Here the question is at which biaxial strain in the (110) plane the volume per atom of SiO2 (rutile) comes to 7.676 Å³ (within 0.030 Å³). Calculations with LDA in SIESTA 5.4.2 provide the answer. Runs are available at 0, +1.5, +3 and +4.5 % and at no other settings.

A first run at +1.5 % returns 7.882 Å³. The value so far is too high. Since stretching a crystal usually gives it more volume, the next run moved to 0 %, which gave 7.682 Å³. That result lies within the tolerance, and no further runs were needed. The search took two runs in total.